At which pressure does the lattice parameter a of Sc2AlInO6 (R3) come to 5.189 Å, within 0.002 Å? To answer this, PBEsol calculations are run in the unnamed code at several settings. Runs are available only at the following settings: 0, 2, 4 and 6 GPa.

The search starts at 4 GPa, where the result is 5.201 Å. Because pressure usually shortens the lattice parameters, and the value so far is too high, the workflow moves to 6 GPa. This run gives 5.188 Å. With this result inside the tolerance, the workflow stops, having used two runs in total. An interpolation between the runs puts the point of exactly 5.189 Å at about 5.85 GPa.